### The share of Sr replaced by Mg at which SrO (rock salt) reaches a chosen Young's modulus

We look for the share of Sr replaced by Mg that brings the Young's modulus of SrO (rock salt) to 139 GPa, allowing a deviation of 4 GPa. The runs are rigid-ion Morse calculations carried out in LAMMPS. Here the available settings are 0, 25, 50 and 75 %, and results exist for no others.

A first calculation at 25 % yields 118 GPa.

Since the result is too low and a single point gives no direction, a second run at 50 % is needed. It yields 138 GPa.

This meets the target of 139 GPa within the tolerance, which ends the search.